The question is at which biaxial strain in the (001) plane the strain normal to the plane of In2Ag (I4/mcm) reaches -0.8 %, within 0.1 %. Calculations with PBEsol in VASP 6.6.1 answer it. Runs are available only at -1, -0.5, +0.5 and +1 %.

Starting at +0.5 %, the value is -0.4 %.
So far the value is too high. It is known that a crystal that is stretched in a plane usually gets thinner across it. The search therefore moves to +1 %, which gives -0.8 %.
The result is close enough to the target. The search took two runs.